The task is to pick out, from 13 films that contain lithium, a crystal whose density of states near the Fermi level is 0.392 states/eV per atom within 0.020 states/eV per atom. Candidates are run one after another with PBE in SIESTA 5.4.2.

Earlier calculations already give the mean nearest-neighbour distance of every candidate. Listed below.

| candidate | crystal structure | film | mean nearest-neighbour distance (Å) |
|---|---|---|---|
| LiTiS2(10-10) | P-3m1 | 11.7 Å | 2.43 |
| LiNiO2(001) | I4_1/amd | 6.3 Å | 1.95 |
| LiCuPb(11-20) | P6_3/mmc | 4.7 Å | 2.73 |
| LiAuSn(10-10) | P6_3/mmc | 4.1 Å | 2.83 |
| Li2Ag(11-20) | R3m | 7.4 Å | 2.69 |
| LiAg(110) | CsCl type | 11.2 Å | 2.70 |
| Li2Au3Sn(010) | C2/m | 8.4 Å | 2.78 |
| LiO2(001) | Pnnm | 6.6 Å | 1.58 |
| Li2CuO2(010) | Immm | 5.5 Å | 1.94 |
| LiNiSO(11-20) | R3m | 9.1 Å | 2.00 |
| Li7Sn2(100) | Cmmm | 9.7 Å | 2.74 |
| LiTa6Ga2C3(10-10) | – | 8 Å, Li at the surface | 2.28 |
| Li2Ag5(001) | C2/m | 8.6 Å | 2.77 |

Past results for films that contain lithium: where the mean nearest-neighbour distance is larger, the density of states near the Fermi level is mostly lower. Choosing candidates on that basis.

Began with Li2CuO2(010) and got 0.685 states/eV per atom. Result above target. Next candidate Li2Ag(11-20), whose mean nearest-neighbour distance of 2.69 Å is larger. It gives 0.397 states/eV per atom. Match found: this is the crystal that was looked for. Search closed.